We searched for the pressure that gave ScAlO3 (R-3c) a volume per atom of 8.69 Å³, within 0.04 Å³. The calculations used PBEsol in VASP 6.6.1. The available settings were 0, 5, 10, 15 and 20 GPa. No others could be used.

First we tried 0 GPa. That gave 9.42 Å³.

We had a value that was too high. The physics was clear: pressure lowers the volume per atom. So 10 GPa came next. Its result was 9.01 Å³.

The linear estimate from the last two runs was about 17.8 GPa. The nearest setting we could use was 20 GPa. There the value was 8.67 Å³.

That met the tolerance. The search was over after three runs.